# MgZnCd2O4 (P3m1): finding the biaxial strain in the (10-10) plane that gives a chosen strain normal to the plane

For MgZnCd2O4 (P3m1), the strain normal to the plane depends on the biaxial strain in the (10-10) plane. Runs with PBE in SIESTA are used to find where it equals 1.7 %, within 0.3 %. The settings open to calculation are -2.4, -1.2, +1.2 and +2.4 %.

At -2.4 %, the calculation yields 3.0 %.

At this stage the value is too high. Because a crystal that is stretched in a plane usually gets thinner across it, the search moves to -1.2 %. The result is 1.5 %. With this result the target is met within the tolerance. In total the search took two runs.